Runs with PET-MAD-S 1.6 in UPET 0.3.1 were used to locate the pressure at which the change in volume per atom of Re (hcp) equals -2.856 % to within 0.100 %. Only 2.5, 5, 7.5 and 10 GPa are available as settings for the runs.

The first run is at 5 GPa and gives -1.984 %. The result lies above the target, so a second point is needed to find the direction. At 10 GPa the value is -3.808 %.

A straight line through the last two runs reaches the target at about 7.4 GPa. The nearest available setting is 7.5 GPa, which gives -2.918 %. With this result inside the tolerance, the search is complete after three runs.